Screening crystals of three elements by Debye temperature

We search 12 crystals of three elements for a Debye temperature of 343.2 K, allowing 30.0 K. One candidate at a time is calculated with PBE in Quantum ESPRESSO 7.5.

Table: volume per atom for each candidate, taken from earlier calculations.

\begin{tabular}{lr}
\hline
candidate & volume per atom (Å³) \\
\hline
LiNi3C (Pm-3m) & 10.59 \\
Ta2OsMo (Heusler) & 16.40 \\
Pb4SeS3 (Pm-3m) & 27.88 \\
Li4AgCl5 (I4/mmm) & 18.68 \\
ScAuSn (half-Heusler) & 22.98 \\
HfTi2N3 (P-3m1) & 10.35 \\
K4H3Br (Pm-3m) & 29.23 \\
LiScO2 (P-6m2) & 11.53 \\
Sc3AlN4 (Pm-3m) & 10.87 \\
Mg3Te2Se (P3m1) & 31.81 \\
Na3LiH4 (Pm-3m) & 12.85 \\
B4PN3 (Cm) & 7.35 \\
\hline
\end{tabular}

For crystals of three elements, earlier results link volume per atom and Debye temperature: where the volume per atom is larger, the Debye temperature is mostly lower. This trend guides the choice.

1. The calculation for HfTi2N3, the first candidate, gives 679.7 K.
2. Above the target: the next choice is Li4AgCl5, with a larger volume per atom of 18.68 Å³, giving 279.8 K.
3. A straight line through the last two points reaches the target at a volume per atom near 17.36 Å³. Closest among the rest is Ta2OsMo, with 16.40 Å³, giving 374.1 K.

The search ends without a match. From the results so far and the rule that guided the search, the wanted crystal should have a volume per atom between 16.40 Å³ and 18.68 Å³. None of the untried candidates falls in that range. The closest result is that of Ta2OsMo, with 374.1 K.